# Finding the biaxial strain in the (001) plane at which KNa2Sb (Heusler) reaches a target minimum direct gap

The aim is the biaxial strain in the (001) plane that brings the minimum direct gap of KNa2Sb (Heusler) to 1.63 eV, within 0.01 eV. Calculations with G0W0@PBE in VASP 6.6.1 answer this. All crystal structures were relaxed beforehand with PBEsol. The accessible settings are limited to -1.6, -0.8, 0, +0.8 and +1.6 %.

A first run at 0 % gives 1.59 eV. Too low, but with one run the direction is unknown. A second run at +0.8 % gives 1.52 eV. A straight line through the last two runs reaches the target at about −0.46 %. The nearest available setting, −0.8 %, gives 1.63 eV. This lies within tolerance, so the search stops after three runs.

All runs described above are listed below in the order in which they were performed.

| strain (%) | minimum direct gap (eV) |
|---|---|
| 0 | 1.59 |
| 0.8 | 1.52 |
| −0.8 | 1.63 |